For 14 crystals of space group I4mm, MACE-MPA-0 calculations in MACE determine the longitudinal speed of sound one crystal at a time until one matches 6.787 km/s within 0.100 km/s. Earlier calculations supply these values of the mean nearest-neighbour distance for the candidates:

```
candidate	mean nearest-neighbour distance (Å)
NiCuRu	2.5379
ZrVMoN3	2.0732
TaVWSi6	2.5727
Zr3HfSi4O4	2.2636
Ca4SbAs	3.1136
CoCuRu	2.5222
Co3IrRu	2.5323
Ca4SnAs	3.1283
ZrHfNbN3	2.2272
PdPt3Si4	2.4242
CaLaAlO4	2.0612
ZrHf3CN3	2.2655
Pt4SiGe3	2.4854
Zr2Ta3C2N3	2.2103
```

Earlier results for crystals of space group I4mm show that those with a larger mean nearest-neighbour distance mostly have a lower longitudinal speed of sound. This guides the choice among the candidates.

For Co3IrRu, the first candidate, the calculation yields 5.706 km/s. Since the value is too low, we move to a smaller mean nearest-neighbour distance and calculate ZrHfNbN3 (2.2272 Å), which yields 6.726 km/s. With this result inside the tolerance, the search is complete.